### Finding the biaxial strain in the (0001) plane that gives Al2GaAsP2 (P3m1) a set density

We want the biaxial strain in the (0001) plane at which the density of Al2GaAsP2 (P3m1) reaches 3.418 g/cm³, within 0.007 g/cm³. PBEsol+D3(BJ) calculations in GPAW answer this. Our data set gives results at 0, +1, +2 and +3 % only.

We begin with 0 %. This gives 3.464 g/cm³. Physics points the way here: stretching a crystal usually lowers its density. With the value too high, we pick +1 %. The result is 3.415 g/cm³. The result is within the tolerance, so no further run is needed. The runs bracket the target. Interpolation places exactly 3.418 g/cm³ near +0.94 %.